**Locating the strain along [100] under uniaxial stress at which MnFeCo2 (P4mm) attains a target mean nearest-neighbour distance**

Calculations with PET-OMat-S, performed in UPET 0.3.1, are used to determine the strain along [100] under uniaxial stress at which the mean nearest-neighbour distance of MnFeCo2 (P4mm) equals 2.47 Å to within 0.01 Å. Calculations are available only at the following settings: -1, -0.5, 0 and +1 %.

Starting at -0.5 %, one obtains 2.43 Å. So far the value is too low. It is known that stretching a crystal usually moves its atoms apart. The search therefore moves to +1 %, and the result is 2.47 Å. This is within the tolerance around the target, and no further runs are needed. The search required two runs in total.